Of 12 single layers, one with an ionisation energy of 5.34 eV, within 0.10 eV, is sought. Each candidate is calculated in turn with HSEsol in VASP. All structures were first relaxed with PBE+D3(BJ). The table lists the band gap of each candidate as obtained in earlier calculations.

```
candidate	band gap (eV)
MgCl2	7.4
Bi2S2O	1.2
GeAsSe	2.8
MoSe2	2.1
Sb2Se3	1.3
MgAl2H8	5.9
Zn2AsBr	0.9
CuAgI2	3.0
As2Se3	2.2
ZrSnS4	1.0
InS	2.8
BiSb3Te6	1.1
```

Trend for single layers from earlier results: larger band gap, mostly higher ionisation energy. The candidates are chosen accordingly.

1. The first candidate is CuAgI2. Its ionisation energy: 5.99 eV.
2. Too high, so a crystal with a smaller band gap is next: MoSe2, with band gap 2.1 eV. It gives 5.81 eV.
3. Since the last result is too high, the next candidate has a smaller band gap: Sb2Se3, at 1.3 eV, giving 5.64 eV.
4. Too high. Next candidate, smaller in band gap: Zn2AsBr (0.9 eV), with 4.72 eV.
5. The last two results, joined by a straight line, place the target near a band gap of 1.2 eV. Bi2S2O, with 1.2 eV, comes nearest and gives 5.39 eV.

5.39 eV for Bi2S2O is within the tolerance. Search finished after five runs.